### Screening crystals that contain aluminium by formation energy

Among 10 crystals that contain aluminium, we look for a formation energy of -0.28 eV/atom within 0.03 eV/atom, computing each candidate with PET-OMat-S in UPET.

The table below lists the mean nearest-neighbour distance of each candidate from earlier calculations.

| candidate | structure | mean nearest-neighbour distance (Å) |
|---|---|---|
| Al3NiRu2 | Pmmm | 2.54 |
| AlGa3In2SbAs5 | Cm | 2.55 |
| Sc3AlN4 | C2/m | 2.18 |
| Al3Ga2In3PN7 | Cm | 1.99 |
| GaAlN2 | P-6m2 | 1.92 |
| TiAl2Co | Heusler | 2.62 |
| Al3GaSb2As2 | P-4m2 | 2.57 |
| Al2GaInN4 | P1 | 1.95 |
| AlCu2W | P4/mmm | 2.57 |
| AlW2 | Fmmm | 2.70 |

The choice follows a trend seen in earlier results for crystals that contain aluminium. Those with a larger mean nearest-neighbour distance mostly also have a higher formation energy. For Sc3AlN4, the first candidate, we obtain a formation energy of -1.72 eV/atom. Since the result is too low, we go to a larger mean nearest-neighbour distance: AlW2, at 2.70 Å, gives 0.01 eV/atom. A straight line through the last two results puts the target at a mean nearest-neighbour distance of about 2.61 Å. Among the remaining candidates TiAl2Co comes nearest (2.62 Å), and it gives -0.29 eV/atom. That is within the tolerance, so the search has found its crystal.